Screening crystals that contain calcium by minimum direct gap

We are looking among 8 crystals that contain calcium for one with a minimum direct gap of 5.30 eV, give or take 0.20 eV. Candidates are calculated one by one with rSCAN in GPAW. The geometries were taken as relaxed with PBE, a different method from the one used for these results. For reference, the known values of mean atomic mass are:

```
candidate   structure  mean atomic mass (u)
CaCdF4         P4/mmm                    38
Ca3PbF8         Pm-3m                    40
Na2Ca2SbAs       P4mm                    54
Ca2PbP2         P-4m2                    70
CaMgF4         P4/mmm                    23
Ca2ZrTiO6        Pmm2                    32
Ca4LiGaAs4         Cm                    54
SrCaF4         P4/mmm                    34
```

Within crystals that contain calcium, the minimum direct gap is mostly smaller when the mean atomic mass is higher, based on earlier results. We lean on that here.

1. Starting with Ca4LiGaAs4, we get a minimum direct gap of 0.52 eV.
2. Too low. Next is CaMgF4, whose mean atomic mass is lower at 23 u, and it gives 6.98 eV.
3. Linear estimate from the last two results: a mean atomic mass of about 31 u. Among the candidates left, Ca2ZrTiO6 is closest (32 u) and gives 3.61 eV.

No hit this time. With a target of 5.30 eV and the rule we searched by, the mean atomic mass we need lies between 23 u and 32 u, and none of the untried candidates falls inside it. This is after three runs. The closest value on record is CaMgF4's, 6.98 eV.